This entry records the search for the biaxial strain in the (0001) plane at which the minimum direct gap of Al6GaSb2As5 (R3m) reaches 0.498 eV, within 0.007 eV. Each run is an r2SCAN calculation performed in VASP. Relaxation of the crystal structures had been carried out beforehand with PBEsol. Calculations are available only at the following settings: -1.6, -0.8, 0, +0.8 and +1.6 %.

The search begins at 0 %, where the result is 0.521 eV.

The value is too high, and one run alone does not indicate how the setting should change. A second calculation at −0.8 % yields 0.553 eV.

A straight line through the last two runs reaches the target at about +0.57 %. The nearest available setting is +0.8 %, which gives 0.485 eV.

Between the neighbouring settings 0 % and +0.8 % the result passes the target of 0.498 eV, but neither setting comes within the tolerance. The setting +0.8 % gives the closest value, 0.485 eV. Interpolating linearly, the target would be reached at roughly +0.51 %.